Goal: find the pressure that gives CaBi2 (Cmcm) a density of 8.11 g/cm³, to within 0.08 g/cm³. Method: r2SCAN+rVV10 in the unnamed plane-wave code. Runs are possible only at -1, 0, 0.3, 0.7, 1.5, 3, 5, 7.5 and 10 GPa.

Starting at 0 GPa gives 8.30 g/cm³. The current result is too high. We know that pressure raises the density. So we move to -1 GPa. The result there is 8.09 g/cm³. This meets the target of 8.11 g/cm³. The search took two runs. An exact value of 8.11 g/cm³ would need about -0.905 GPa, by interpolation between the runs.